Of 12 crystals that contain zirconium, which reaches a formation energy of -2.1458 eV/atom (tolerance 0.0900 eV/atom)? Each candidate is calculated in turn with PBEsol in SIESTA. Earlier calculations give the following mean nearest-neighbour distance for the candidates.

| candidate | mean nearest-neighbour distance (Å) |
|---|---|
| Sr2ZrSnO6 (I4/m) | 2.177 |
| Ba2ZrSnO6 (P4/mmm) | 2.252 |
| Zr2N (rutile) | 2.250 |
| ZrTi3Si4 (Pm) | 2.503 |
| ZrHf5C5N (Cm) | 2.288 |
| Zr2TiN3 (Immm) | 2.201 |
| ZrSnO4 (I4_1/a) | 2.040 |
| ZrHf6C7 (R-3m) | 2.309 |
| Zr4TaNbW2C8 (P-1) | 2.231 |
| ZrSnS4 (Cmmm) | 2.524 |
| ZrS (zinc blende) | 2.462 |
| Zr2CoCu (Pm) | 2.626 |

The choice of candidate relies on earlier results for crystals that contain zirconium, in which a larger mean nearest-neighbour distance mostly came with a higher formation energy.

Starting with ZrHf5C5N, the formation energy comes out as -1.2730 eV/atom.

Since the value is above the target, Sr2ZrSnO6 follows, with its smaller mean nearest-neighbour distance of 2.177 Å. It gives -2.9517 eV/atom.

Straight-line estimate: mean nearest-neighbour distance 2.230 Å. Next: Zr4TaNbW2C8, at 2.231 Å. Result -0.7071 eV/atom.

Linear estimate from the last two results: mean nearest-neighbour distance about 2.196 Å. Closest remaining candidate Zr2TiN3 (2.201 Å) gives -2.1311 eV/atom.

This crystal meets the target within tolerance, found after four runs. End of search.